The task is to find a crystal with a minimum optical phonon frequency of 61.1 cm⁻¹, within 4.0 cm⁻¹, among 13 crystals of space group R3m. Calculations run one by one with MACE-MPA-0 in MACE 0.3.16. Earlier calculations give the bulk modulus for every candidate. These values are listed here.

```
candidate    bulk modulus (GPa)
Mn3GaFe3Si                  163
CoNi2Cu2                    169
GeSnC3                      159
Ga3In4As5P2                  55
SrHfNi2Sb2                   64
TiCoSi2Ge2                  115
Al2GaIn4As7                  56
MgCu4O5                     128
Al2CoCu                     124
ZnSnAsP                      50
Y2ScAlN4                    185
Zn3CdSe2S2                   57
YNbNi2Sn2                   117
```

Earlier results for crystals of space group R3m show a trend. Those with a higher bulk modulus mostly have a higher minimum optical phonon frequency. This guides the choice of the next candidate.

Al2CoCu is calculated first. It gives 94.1 cm⁻¹. That is too high. Next comes a crystal with a lower bulk modulus: SrHfNi2Sb2, at 64 GPa. It gives 70.1 cm⁻¹. The result is above the target. ZnSnAsP has a lower bulk modulus (50 GPa) and is tried next. It gives 58.9 cm⁻¹. This is the crystal the search was for. The search ends.